Search over biaxial strain in the (001) plane for a given strain normal to the plane in MnPO4 (Cmcm)

PBE calculations in VASP are used to find at which biaxial strain in the (001) plane the strain normal to the plane of MnPO4 (Cmcm) equals 1.7 %, within 0.2 %. The accessible settings are limited to -2, -1, +1 and +2 %, and no intermediate values can be run.

The first run, at +2 %, gives -1.4 %.

At this stage the value is too low. Given that a crystal that is stretched in a plane usually gets thinner across it, -1 % is the setting to try next, and it gives 0.8 %.

From a linear estimate through the last two runs, the target lies near -2.2 %. The run at -2 %, the closest available, gives 1.6 %.

This is within the tolerance of the target, and the search ends.